Question: for which pressure is the mean nearest-neighbour distance of TaCo3 (Cu3Au type) equal to 2.564 Å, within 0.001 Å? I settle it with calculations at the PBE level in GPAW 26.7.0. For the calculations, I am limited to 0, 1.5, 3 and 4.5 GPa.

Starting at 4.5 GPa, I get 2.559 Å.

3 GPa is the next setting I try, because the value is too low and pressure usually brings the atoms closer together. It yields 2.564 Å.

The result lies within the tolerance, and I end the search.